## Finding the right biaxial strain in the (0001) plane for a target volume per atom in Hg2SeS (P3m1)

At which biaxial strain in the (0001) plane does the volume per atom of Hg2SeS (P3m1) come to 28.34 Å³, within 0.07 Å³? I tried to answer this with PBE calculations in Quantum ESPRESSO 7.5. Only the following settings could be computed: -3, -2, -1 and 0 %.

I began with 0 %, which gives 28.86 Å³. So far the value was too high. It is well established that stretching a crystal usually gives it more volume, so the next setting to try was -1 %, and it gave 28.52 Å³.

Right direction, not far enough. The next run, at -3 %, gives 27.84 Å³. The target lies between the results at -3 % and -1 %, so I tried -2 %, which lies between them. It gives 28.18 Å³. Neither -2 % nor -1 % comes close enough, even though these neighbouring settings bracket the target of 28.34 Å³. Of the two, -2 % gets nearer, with 28.18 Å³. Drawing a straight line between their results, I estimate the target would be reached at about -1.5 %.